# SiGe5N8 (R-3m): finding the strain along [1-100] under uniaxial stress that gives the wanted volume per atom

At what strain along [1-100] under uniaxial stress does the volume per atom of SiGe5N8 (R-3m) reach 9.448 Å³, within 0.010 Å³? We answer this with PBEsol calculations in VASP. Pick from -3.6, -2.4, -1.2 and 0 %. Those are the only settings we can run.

At -1.2 %, the first run gives 9.588 Å³.

With the value too high, we look to what we know: stretching a crystal usually gives it more volume. This points to -3.6 %, which gives 9.453 Å³.

That is within the tolerance, so the search stops here.